Task: find the biaxial strain in the (001) plane that brings the mean nearest-neighbour distance of Bi3SbTe6 (Pm) to 3.0919 Å (tolerance 0.0020 Å). Method: MACE-MPA-0+D3(BJ), program: MACE. The calculations are restricted to the settings 0, +1.5, +3 and +4.5 %.

At 0 %, the first run yields 3.0692 Å. With the value too low, the next setting is chosen on the side indicated by physics: stretching a crystal usually moves its atoms apart. This gives +3 %, with the result 3.0906 Å. The deviation from the target 3.0919 Å is within the tolerance. The search ends here.